# A target ionisation energy among films that contain carbon

Among 10 films that contain carbon, we look for one with an ionisation energy of 5.10 eV ± 0.10 eV. Candidates are calculated one by one with PBEsol in VASP.

Each candidate's band gap, as found in earlier calculations, is given in the table.

| candidate | crystal structure | film | band gap (eV) |
|---|---|---|---|
| Sc2SeC(11-20) | R3m | 5.6 Å | 0.716 |
| HfC(110) | zinc blende | 10.6 Å | 0.161 |
| TiSiC2(11-20) | P3m1 | 8.1 Å | 0.982 |
| SiC3(11-20) | R3m | 4.2 Å | 0.493 |
| Si6SnC(11-20) | R3m | 3.7 Å | 0.181 |
| PbCO3(010) | – | 8 Å, O at the surface | 3.543 |
| Al4C3(11-20) | R-3m | 8.3 Å | 0.968 |
| Ag2CO3(001) | P2_1/m | 14.8 Å | 0.809 |
| Si4GeC(010) | Imm2 | 3.6 Å | 0.253 |
| SnC(11-20) | wurtzite | 3.6 Å, H-capped | 3.650 |

The choice uses a trend from earlier results for films that contain carbon: where the band gap is larger, the ionisation energy is mostly higher. The first candidate is HfC(110). Its ionisation energy comes out as 3.21 eV. Since the value is too low, the next candidate has a larger band gap: PbCO3(010), with 3.543 eV. Result: 6.85 eV. The value exceeds the target, so the choice moves to a smaller band gap. TiSiC2(11-20) (0.982 eV) gives 4.38 eV. After three runs, the search ends without a match. The results so far and the rule that guided the search put the wanted band gap between 0.982 eV and 3.543 eV, but no untried candidate falls in that range. The closest result was that of TiSiC2(11-20), at 4.38 eV.